The question is which biaxial strain in the (001) plane gives LiC (Immm) a volume per atom of 12.18 Å³, within a tolerance of 0.04 Å³. Each step is a calculation with PBE, carried out in the unnamed plane-wave code. Runs are available at -2, -1, 0, +1 and +2 % and at no other settings.

The first run, at 0 %, gives 11.76 Å³.

So far the result is too low. Physics offers a guide here: stretching a crystal usually gives it more volume. Following that hint, the next run uses +2 % and yields 12.16 Å³. This settles the question: at +2 % the value comes to 12.16 Å³, within range of 12.18 Å³, and it took two runs to get there.